**Finding the biaxial strain in the (0001) plane that gives FeNi2TeO6 (R3) a target density**

The task is to find the biaxial strain in the (0001) plane at which FeNi2TeO6 (R3) has a density of 5.91 g/cm³, to within 0.01 g/cm³. The density is calculated with PET-OMat-S in UPET 0.3.1. Calculations can only be carried out at the following settings: -2, -1, 0, +1 and +2 %.

At 0 %, the first calculation gives 5.98 g/cm³. It is known that stretching a crystal usually lowers its density. Since the value so far is too high, this points the search toward +2 %, and that setting gives 5.84 g/cm³. A linear estimate based on the last two runs gives about +1.0 %. Running at the nearest setting, +1 %, yields 5.91 g/cm³. No more runs are needed, since this result is within the tolerance of the target.